Among 11 crystals of space group Pmmm that contain rhodium, I looked for one with a formation energy of −0.5842 eV/atom within 0.0300 eV/atom, calculating the formation energy with PBEsol in Quantum ESPRESSO for one candidate at a time.

Earlier calculations provide the volume per atom for each of the candidates. These values are collected in the table below.

| candidate | volume per atom (Å³) |
|---|---|
| NiPtRhRu | 13.16 |
| Nb2GaRh | 15.49 |
| FeCoPdRh | 12.74 |
| AlAgPtRh | 14.61 |
| Hf2GaRh | 17.22 |
| Zr2GaRh | 17.55 |
| Ti2GaRh | 14.71 |
| RhIrWMo | 14.48 |
| FeNiPdRh | 12.71 |
| NbCoRhRu | 13.38 |
| TaCoRhRu | 13.41 |

I chose candidates using a trend seen in earlier results for crystals of space group Pmmm that contain rhodium: those with a larger volume per atom mostly have a lower formation energy. The first candidate was FeNiPdRh, for which I obtained a formation energy of −0.0299 eV/atom. Since the result is above the target, the next candidate was Nb2GaRh, with a larger volume per atom of 15.49 Å³. This gave −0.4169 eV/atom. A linear estimate from the last two results places the target near a volume per atom of 16.69 Å³. The nearest remaining candidate is Hf2GaRh, with 17.22 Å³, which gave −0.6050 eV/atom. The crystal thus meets the criterion, and the search was complete after three runs.